The question: at which biaxial strain in the (001) plane does the volume per atom of Mn4GaCo2Si (P-4m2) reach 11.439 Å³, within 0.030 Å³? Calculations with PET-OMat-S in UPET answer it. Only the settings -1.2, 0, +1.2 and +2.4 % are open to us.

At 0 %, the first run yields 11.505 Å³.
At this point the value is too high. A known fact helps here: stretching a crystal usually gives it more volume. It points the search toward -1.2 %. The value for -1.2 % is 11.379 Å³.
The search ends without a match. Settings -1.2 % and 0 % sit next to each other. Their results enclose 11.439 Å³. Neither is close enough. The best run is -1.2 %, giving 11.379 Å³. A linear estimate places the target at about -0.6 %.